Out of 14 crystals that contain nitrogen, which one comes to a band gap of 4.59 eV, within 0.20 eV? We check the candidates one after another with WC in Quantum ESPRESSO. Before these calculations, the structures had been relaxed with PBEsol.

The mean atomic mass of every candidate is already known:

```
candidate	structure	mean atomic mass (u)
YScInN3	Imm2	48.5
Ge3N4	I-43d	39.1
CrMo7N8	P3m1	52.2
NaCNO	R3m	16.3
TiFe3N	Pm-3m	45.9
CrW3CN3	P3m1	82.2
GaIn4N5	R-3m	59.9
Si5GeN8	Cc	23.2
Al2BN3	Immm	17.8
Ti3Si3N8	P-6	24.3
GaAl3N4	P3m1	25.8
Y4AlGaIn4N10	P2/m	52.6
Co2NF	C2/m	37.7
Hf2Ti3VN6	Cm	53.0
```

For crystals that contain nitrogen, earlier results show that mean atomic mass and band gap tend to move in opposite directions: a higher mean atomic mass mostly means a smaller band gap. We use this to pick the next candidate.

We start with Ge3N4, which comes out at 1.67 eV. That is too low, so the next pick has a lower mean atomic mass: NaCNO, at 16.3 u. It gives 4.50 eV. This is the crystal we were looking for.